This search looks for an ionisation energy of 6.23 eV, within 0.06 eV, among 14 sheets that contain iodine. Each candidate is calculated in turn with PBE+D3(BJ) in Quantum ESPRESSO. Earlier calculations give the band gap of each candidate, as listed below.

| candidate | form | band gap (eV) |
|---|---|---|
| AsI3 | 2 layers | 2.1 |
| CdI2 | parallel, I over Cd | 2.2 |
| Li4I2O | single layer | 4.5 |
| CaCdI4 | 4 layers | 2.3 |
| LaI3 | single layer | 3.1 |
| CdGeI4 | 2 layers | 1.9 |
| LiAuI4 | 2 layers | 0.6 |
| AuI | 2 layers | 1.5 |
| Sb2S2IBr | single layer | 1.8 |
| PbI2 | 4 layers | 2.3 |
| Sb2SeSI2 | 2 layers | 1.4 |
| CuI | turned 180°, I over I | 1.8 |
| BiIO | single layer | 1.6 |
| HgI2 | 5 layers | 1.2 |

Earlier results for sheets that contain iodine show that a larger band gap mostly goes with a higher ionisation energy. This trend guides the choice of candidates. The first candidate is CuI. Its ionisation energy comes out as 4.67 eV. Since the value is below the target, we try LaI3, with a larger band gap of 3.1 eV. This gives 6.79 eV. This exceeds the target. The next candidate has a smaller band gap. We choose AsI3, with 2.1 eV, which yields 6.07 eV. The result undershoots. A larger band gap should help, so we take CaCdI4 (2.3 eV). It returns 6.45 eV. Since the value is above the target, we try CdI2, with a smaller band gap of 2.2 eV. This gives 6.26 eV. It matches 6.23 eV within the tolerance. The search ends after five runs.